We're looking through 14 crystals that contain arsenic for a volume per atom of 24.91 Å³, with a tolerance of 0.50 Å³. The volume per atom of each candidate is calculated with PET-OMAD-S in UPET as we go.

The table gives the mean atomic mass for all the candidates, known beforehand.

| candidate | structure | mean atomic mass (u) |
|---|---|---|
| GaAl3As4 | Pm-3m | 56 |
| Zn3As2 | Pn-3m | 69 |
| HfAlTlAs2 | P-4m2 | 112 |
| As3P | R-3m | 64 |
| Al8SbAsP6 | R3m | 37 |
| Al5In3As8 | Amm2 | 67 |
| ZnSnAs2 | P-4m2 | 83 |
| Ga6SbAs2P3 | C2 | 65 |
| In8Sb4AsP3 | P3m1 | 98 |
| In5As4P | R3m | 90 |
| Al6GaInAs8 | Imm2 | 59 |
| CdGeAs2 | R3m | 84 |
| In4SbAs3 | P3m1 | 101 |
| Ga3In3As2N4 | P3m1 | 63 |

Going by earlier results for crystals that contain arsenic, those whose mean atomic mass is higher mostly have a volume per atom that is larger. That steers the next pick.

1. Starting with HfAlTlAs2, we get a volume per atom of 25.88 Å³.
2. The value is too high. A crystal with a lower mean atomic mass is taken next, In4SbAs3 (101 u), and gives 29.80 Å³.
3. So In4SbAs3 is a step the wrong way, which tells us there's more to this than the mean atomic mass. Since the value was too high, I went for CdGeAs2, with a lower mean atomic mass of 84 u. It came out at 25.74 Å³.
4. From a straight line through the last two results, we'd want a mean atomic mass around 81 u. That points to ZnSnAs2 (83 u), with a result of 25.04 Å³.

That matches 24.91 Å³, so the search ends here after four runs.